The task is to find, among 10 crystals of three elements, one with a maximum zone-centre phonon frequency without LO shift of 350 cm⁻¹, give or take 20 cm⁻¹. Each candidate is calculated in turn with PBEsol in the unnamed code.

The following table shows the mean nearest-neighbour distance of each candidate. These values come from earlier calculations.

| candidate | mean nearest-neighbour distance (Å) |
|---|---|
| MgZnO2 (R3m) | 1.97 |
| LiNbS3 (R3c) | 2.36 |
| Ga2AsP (Cm) | 2.38 |
| HfCu2P2 (P-3m1) | 2.35 |
| LiNbSe3 (R3c) | 2.48 |
| Sr3InO (Pm-3m) | 2.79 |
| WSiC2 (R3m) | 1.93 |
| Zr3CN2 (P-3m1) | 2.28 |
| ZnSnSb2 (I-42d) | 2.67 |
| CuSiP2 (I-42d) | 2.24 |

The choice of candidates draws on a trend seen in crystals of three elements. There, a larger mean nearest-neighbour distance mostly goes with a lower maximum zone-centre phonon frequency without LO shift. The search opens with LiNbSe3. Its maximum zone-centre phonon frequency without LO shift is 322 cm⁻¹. This is below the target. A candidate with a smaller mean nearest-neighbour distance should help, and Ga2AsP has one, at 2.38 Å. Its result is 362 cm⁻¹. This crystal matches 350 cm⁻¹ closely enough. The search is over.